For Sr2Zr2P3Cl3 (Amm2), the goal is a volume per atom of 22.981 Å³ within 0.070 Å³, and the pressure that gives it is sought through PET-OMAD-S calculations in UPET 0.3.1. Runs are possible at 0, 0.5, 1 and 2 GPa only, so the answer has to be one of these settings.

The search begins at 2 GPa, with a result of 22.425 Å³. The value so far is too low. Since pressure lowers the volume per atom, the next setting is 0.5 GPa, which gives 23.320 Å³.

From a linear estimate through the last two runs, the target lies near 1.07 GPa, so the next run is at 1 GPa, the closest setting available. It gives 22.977 Å³. This is within the tolerance, and the search ends after three runs.